**Adjusting the biaxial strain in the (001) plane until Si2GeSn (P-4m2) has the wanted in-plane stress**

I search for the biaxial strain in the (001) plane that gives Si2GeSn (P-4m2) an in-plane stress of 1.43 GPa, within 0.30 GPa. The runs use LDA in GPAW 26.7.0. The available runs cover -2, -1, +1 and +2 %, with nothing in between.

My first run is at -2 %. It gives -2.73 GPa.

At this point the result is too low, and more stretching needs more tensile stress. That points to +1 %, and the run there gives 1.22 GPa. That is within the tolerance, and the search stops here.